Target: an elastic constant C13 of 90.18 GPa for Si3Ge3N8 (R-3m), within 3.00 GPa. Calculations with PET-OMat-S in UPET search over share of Ge replaced by Zr. Runs can be made at 0, 33.3, 66.7 and 100 % and at no other settings.

The search starts at 100 % and gets 138.60 GPa. The first run used the extreme setting and gave a value that is too high, so only settings on one side remain. The next is 66.7 %, which gives 135.67 GPa. The last step went the right way but not far enough. At 0 %, further on, the result is 73.70 GPa. On a straight line through the last two points, the target lies at about 18 %. A run at the nearest setting, 33.3 %, gives 89.53 GPa. The result lies within tolerance, and the search is complete after four runs.